# Searching crystals of three elements for a wanted maximum zone-centre phonon frequency without LO shift

Task: among 8 crystals of three elements, find one with a maximum zone-centre phonon frequency without LO shift of 113.19 cm⁻¹, within 20.00 cm⁻¹. Each candidate is calculated separately with PBEsol in VASP. The table below lists the volume per atom of every candidate, taken from earlier calculations.

```
candidate	structure	volume per atom (Å³)
MgIn2Sb	Cm	25.44
ZrNb2C	P6_3/mmc	15.95
SrSnO3	Imma	13.29
WSnTe8	P422	32.51
ZrFe2Si2	I4/mmm	13.43
Sc3GaN4	P-43m	13.52
GaSnTe2	P4/mmm	27.96
Ga3B2P5	R3m	16.53
```

Earlier results for crystals of three elements show that those with a larger volume per atom mostly have a lower maximum zone-centre phonon frequency without LO shift, and this guides the choice.

1. Starting with MgIn2Sb, the result is 232.18 cm⁻¹.
2. Since the result is too high, we pick a crystal with a larger volume per atom, namely GaSnTe2 (27.96 Å³), and get 103.20 cm⁻¹.

Since the result lies within the tolerance, the search is over and this crystal is the one sought.